A density to order: choosing from crystals of space group Pnnm

My aim was a crystal with a density of 9.8 g/cm³, within 0.2 g/cm³, chosen from 11 crystals of space group Pnnm. I calculated each candidate's density in turn with PET-OMat-S in UPET. For every candidate, the mean atomic mass is already known:

```
candidate  mean atomic mass (u)
NiAg3                      95.6
Ag3Pt                     129.7
RhTe2                     119.4
Bi2SO2                     96.4
PtSe2                     117.7
CaCl2                      37.0
FeAs2                      68.6
In2B                       80.1
FeTe2                     103.7
FeP2                       39.3
Rh2B                       72.2
```

Among crystals of space group Pnnm, earlier results suggest that a higher mean atomic mass mostly goes with a higher density. That gave me a way to choose.

The first candidate is FeP2, and its density comes out as 5.1 g/cm³. That is too low, so next comes a crystal with a higher mean atomic mass: NiAg3, with 95.6 u. It gives 9.9 g/cm³. This is the crystal I was looking for, and the search ends after two runs.